Looking through sheets that contain chlorine for the right ionisation energy

In this example we search 8 sheets that contain chlorine for one with an ionisation energy of 8.45 eV, within 0.06 eV. Each candidate's ionisation energy is calculated in turn with HSE06@PBE in GPAW. These calculations start from crystal structures that had been relaxed with another method, namely PBE+D3(BJ). Before we begin, it helps to look at the band gap of each candidate, known from earlier calculations.

```
candidate          form  band gap (eV)
NbS2Cl2        2 layers          2.383
Li2ReCl6       2 layers          2.825
BiClO      single layer          3.783
AlAgCl4        4 layers          4.513
AlCl3          2 layers          6.823
LuYCl6         2 layers          6.499
AlClO      single layer          7.372
BeCl2          2 layers          7.250
```

Earlier results for sheets that contain chlorine show that those with a larger band gap mostly have a higher ionisation energy. We use this to guide our choice.

Our first calculation is for NbS2Cl2, and it gives 5.86 eV. That is too low, so we pick a crystal with a larger band gap: BeCl2, whose band gap is 7.250 eV. It gives 8.48 eV. BeCl2 meets the target with 8.48 eV.